For 13 films with (11-20) faces, an ionisation energy of 5.885 eV is sought, within 0.100 eV. One candidate at a time is calculated, using PBEsol in the unnamed code. For each candidate, band gap has already been calculated. The results are given in the table.

| candidate | crystal structure | film | band gap (eV) |
|---|---|---|---|
| SrBi2O6(11-20) | P-31m | 11.1 Å | 0.9 |
| Ga3As2P(11-20) | P3m1 | 7.9 Å | 1.0 |
| NaNbO3(11-20) | R3c | 8.2 Å | 2.9 |
| Li2HCl(11-20) | R-3m | 15.0 Å | 3.7 |
| CdGeAsP(11-20) | R3m | 4.1 Å | 1.1 |
| Zn2Cd2SeS3(11-20) | R3m | 8.0 Å | 1.8 |
| SrZnCdAs2(11-20) | P3m1 | 6.5 Å | 0.4 |
| MgZnCdP2(11-20) | – | 8 Å, Cd at the surface | 0.3 |
| Al2TeC(11-20) | R3m | 9.1 Å | 0.4 |
| MgTe(11-20) | NiAs type | 6.3 Å | 1.0 |
| MgHfIn2O6(11-20) | P-3m1 | 5.2 Å | 1.8 |
| ZnBeS2(11-20) | R3m | 5.4 Å | 2.2 |
| Zn2Hg3Te4Se(11-20) | R3m | 8.8 Å | 1.0 |

Earlier results for films with (11-20) faces show that those with a larger band gap mostly have a higher ionisation energy. This is used to guide the choice.

The search begins with Al2TeC(11-20). It gives 4.454 eV.

Too low a value is found. Next comes Zn2Cd2SeS3(11-20), whose band gap is larger, at 1.8 eV. The result is 5.916 eV.

This is the crystal that was looked for, and the search ends.